The share of Zn replaced by Cd is sought at which the lattice parameter c of Mg3Zn2O5 (R-3m) reaches 38.92 Å, within 0.10 Å. This is answered by calculations with PBE in SIESTA. Calculations can be carried out at 0, 25, 50, 75 and 100 %, and at no other settings.

A first run at 75 % gives 38.69 Å. This is too low. From one run, the direction is not known. So a second run is made at 50 %. It gives 38.13 Å. The last step went the wrong way. So the next run is made on the other side, at 100 %. It gives 39.25 Å. The target of 38.92 Å is bracketed by 75 % and 100 %. These settings are neighbours, so nothing lies between them. Neither result is within the tolerance. 75 % gives the closest value, 38.69 Å. The estimate from a straight line between the two is about 85 %.